### Searching films that contain arsenic for a specified ionisation energy

The task is to find which of 14 films that contain arsenic has an ionisation energy of 5.57 eV, within 0.08 eV. The ionisation energy is calculated for one candidate at a time with r2SCAN in the unnamed code. The mean nearest-neighbour distance of each candidate is known from earlier calculations and is listed below.

| candidate | crystal structure | film | mean nearest-neighbour distance (Å) |
|---|---|---|---|
| AlGaAsP(010) | Cm | 5.9 Å | 2.3625 |
| Ga2In3As5(11-20) | R3m | 6.3 Å | 2.5167 |
| GaInBiAs(11-20) | R3m | 13.2 Å | 2.5666 |
| In2BAs3(100) | Imm2 | 5.9 Å | 2.2613 |
| LaAs(001) | rock salt | 12.2 Å | 3.0375 |
| Al4SbAsP2(11-20) | R3m | 8.1 Å | 2.3891 |
| GaInAsN(11-20) | – | 7 Å, As at the surface | 2.1602 |
| KAg2AsO4(100) | I-42m | 8.8 Å | 1.9659 |
| GaInAsP(010) | Cm | 4.1 Å | 2.3702 |
| Ga2AsP(11-20) | R3m | 11.8 Å | 2.3659 |
| Al5SbAs3P(11-20) | R3m | 8.1 Å | 2.4263 |
| CoAs2O6(11-20) | P-31m | 9.6 Å | 1.8090 |
| Rb3As(0001) | P6_3/mmc | 5.4 Å | 3.6239 |
| Mn2As2O7(110) | C2/m | 10.4 Å | 1.7599 |

Within films that contain arsenic, earlier results associate a larger mean nearest-neighbour distance mostly with a lower ionisation energy, which guides the choice.

The first calculation, for Rb3As(0001), gives 1.89 eV.

As the result lies below the target, KAg2AsO4(100) is chosen next for its smaller mean nearest-neighbour distance of 1.9659 Å. It yields 5.52 eV.

This lies within the tolerance, which identifies this crystal as the one sought.